This section asks one question. What pressure gives YSn3 (Fm-3m) a lattice parameter a of 7.6071 Å, within 0.0070 Å? Runs with PET-OMat-S in UPET settle it. The available settings are 0, 1, 2 and 3 GPa. No others can be used.

A first run at 0 GPa gives 7.6502 Å. The value so far is too high. It is known that pressure usually shortens the lattice parameters. The next run therefore used 2 GPa and gave 7.5591 Å. A linear estimate from the last two runs points to about 0.9 GPa. We run the closest setting, 1 GPa, and get 7.6029 Å. This is close enough to the target of 7.6071 Å. The search stops here.